Target for Ti2PdPtSi4 (Pm): a lattice parameter b of 3.7215 Å, within 0.0030 Å. I vary the pressure and calculate each setting with PBE in VASP 6.6.1. My calculations are restricted to 0, 2.5, 5, 7.5 and 10 GPa, so the answer has to come from those runs.

At 0 GPa the first run gives 3.7828 Å. Pressure usually shortens the lattice parameters. With the current value too high, that points me to 5 GPa, and the run there gives 3.7511 Å.

The linear estimate from the last two runs is about 9.7 GPa. Nearest setting available: 10 GPa. Result: 3.7204 Å. This is close enough to 3.7215 Å, and the search ends.